We searched for the biaxial strain in the (001) plane at which CoRuSi2 (P2_1) had a volume per atom of 11.716 Å³, allowing a deviation of 0.020 Å³. All runs used MACE-MPA-0 in MACE. We restricted ourselves to -3, -2, -1 and 0 %, because no calculations could be carried out at any other setting.

We started at 0 % and got 12.069 Å³.

At this point the value was too high. We knew that stretching a crystal usually gives it more volume, so we chose -2 % as the next setting, on the side that this pointed to. It gave 11.820 Å³.

From the last two points, a straight line gave about -2.8 % for the target. The nearest available setting was -3 %. It gave 11.711 Å³.

This met the target of 11.716 Å³ within the tolerance, so we stopped.